For CuRh2Sn (Heusler), the biaxial strain in the (001) plane is sought at which the maximum zone-centre phonon frequency without LO shift equals 187.9 cm⁻¹ within a tolerance of 0.6 cm⁻¹. The maximum zone-centre phonon frequency without LO shift is calculated with PBE using VASP. Calculations are available only at 0, +1.2, +2.4 and +3.6 %.

The first run, at 0 %, gives 199.7 cm⁻¹.

A value that is too high at the very edge of the range leaves only one direction open. Accordingly, +1.2 % is tried next, with a result of 197.3 cm⁻¹.

Since the previous step went the right way but fell short, the next setting lies further on, at +3.6 %. It gives 188.3 cm⁻¹.

The result meets the target of 187.9 cm⁻¹ within the tolerance, so the search stops after three runs.